## Finding a crystal with a wanted maximum zone-centre phonon frequency without LO shift among crystals of four elements

This search goes through 11 crystals of four elements to find one with a maximum zone-centre phonon frequency without LO shift of 681.5 cm⁻¹, within 20.0 cm⁻¹. The maximum zone-centre phonon frequency without LO shift is calculated with PET-OMAD-S in UPET, one candidate at a time. Before starting, here is the mean atomic mass of each candidate, which is already known.

```
candidate   structure  mean atomic mass (u)
SrTaP2Cl         Ima2                  73.2
HfMoN2O2         C2/m                  55.7
CdAg2GeTe4      I-42m                 113.9
TaWMo2N4         Pmm2                  76.6
ScHfGa2Mo2       Amm2                  92.5
BaNaInP2        P-4m2                  67.4
Al6Sb2P3N        P3m1                  42.7
Ga3InSb2P6      P-4m2                  62.8
Sr2CuCBr       P4/mmm                  66.1
Mg5CdTe3S3       P3m1                  59.4
LaY3Pt4Bi4         Cm                 168.5
```

For crystals of four elements, earlier results show a common pattern: when the mean atomic mass is higher, the maximum zone-centre phonon frequency without LO shift is mostly lower. Let's use that to pick candidates. The first candidate is CdAg2GeTe4, and its maximum zone-centre phonon frequency without LO shift comes out as 215.1 cm⁻¹. Because the result is too low, we choose Al6Sb2P3N, whose mean atomic mass of 42.7 u is lower. Its result is 693.0 cm⁻¹. That value is close enough to the target of 681.5 cm⁻¹, and this crystal is the one the search was after. It took two runs.